Selecting from crystals of three elements by their band gaps

Among 12 crystals of three elements, we look for one whose band gap comes to 1.84 eV, allowing 0.10 eV. The band gap is obtained with HSEsol in VASP 6.6.1, candidate by candidate. Before these calculations, all structures were relaxed with PBEsol.

For every candidate the mean atomic mass is known in advance. The values are given below.

\begin{tabular}{lr}
\hline
candidate & mean atomic mass (u) \\
\hline
In6TeO12 (R-3) & 53.08 \\
MgSnO3 (R-3) & 38.20 \\
ScPtSb (half-Heusler) & 120.60 \\
ScInO3 (R3c) & 41.55 \\
NaFeSe2 (P4\_12\_12) & 59.19 \\
CaCu2O2 (I4\_1/amd) & 39.83 \\
GaAs2N3 (Pm) & 43.60 \\
WMoO6 (P4mm) & 46.97 \\
KGaSe2 (I-42d) & 66.69 \\
AgBiO2 (R-3m) & 87.21 \\
SnSiO4 (C222\_1) & 35.13 \\
HfSnO4 (P2\_12\_12) & 60.20 \\
\hline
\end{tabular}

Earlier results for crystals of three elements show that those with a higher mean atomic mass mostly have a smaller band gap. This trend guides the choice of candidates.

The first candidate is ScPtSb, whose band gap comes out at 0.97 eV. This is too low, so a crystal with a lower mean atomic mass comes next: AgBiO2, with 87.21 u. It gives 1.77 eV. That matches the target of 1.84 eV within the tolerance, so this is the crystal that was looked for.